### Which share of O replaced by N gives SiO2 (rutile) the wanted distance to the site's neighbours

I search for the share of O replaced by N at which the distance to the site's neighbours of SiO2 (rutile) comes to 1.8233 Å, accepting a deviation of 0.0020 Å. Each run is a PBE calculation in VASP. Only the following settings can be computed: 0, 6.25, 12.5 and 25 %.

I start at 0 %, which gives 1.7958 Å. I began with the setting at the end of the range. The value there is too low, so the remaining candidates all lie on one side, and I continue with 6.25 %, which gives 1.8169 Å. That moved toward the target but fell short. I continue to 25 % and get 1.8283 Å. I draw a straight line through the last two results. It meets the target near 16.8 %, so I run at 12.5 %, the closest setting, and get 1.8237 Å. This is within the tolerance, so the search ends here after four runs.

I collect all of these runs in the following table, in the order in which I made them.

| share replaced (%) | mean distance to neighbours (Å) |
|---|---|
| 0 | 1.7958 |
| 6.25 | 1.8169 |
| 25 | 1.8283 |
| 12.5 | 1.8237 |